## Finding the share of As replaced by Sb that gives Al4As3P (P-43m) a target volume per atom

Calculations with PBEsol in Quantum ESPRESSO are used to find out at which share of As replaced by Sb the volume per atom of Al4As3P (P-43m) equals 26.6 Å³, to within 0.2 Å³. The set of settings for which runs can be carried out is fixed to 0, 33.3, 66.7 and 100 %.

A first run is made at 0 %. It gives 22.2 Å³. Because the first run was made at an extreme setting and came out too low, every remaining choice lies on one side of it. The workflow therefore moves to 66.7 %, and this run returns 25.2 Å³.

A straight line through the last two runs reaches the target at about 98 %. The nearest available setting is 100 %, which gives 26.7 Å³. This value matches 26.6 Å³ within the tolerance, which ends the search.